Finding the biaxial strain in the (0001) plane that gives Mg3TeSe2 (P3m1) a set in-plane stress

The question is which biaxial strain in the (0001) plane brings the in-plane stress of Mg3TeSe2 (P3m1) to -1.03 GPa, within 0.10 GPa. Each run uses PBEsol in VASP. Only the settings -1.5, -0.75, +0.75 and +1.5 % are available for runs.

Starting at +0.75 % gives 0.49 GPa. So far the result is too high, and more stretching needs more tensile stress. The search therefore moves to -0.75 %: -0.51 GPa.

The last two runs, joined by a straight line, point to about -1.53 %. -1.5 % is the closest available and gives -1.05 GPa. That meets the target of -1.03 GPa within tolerance. The search stops here, after three runs.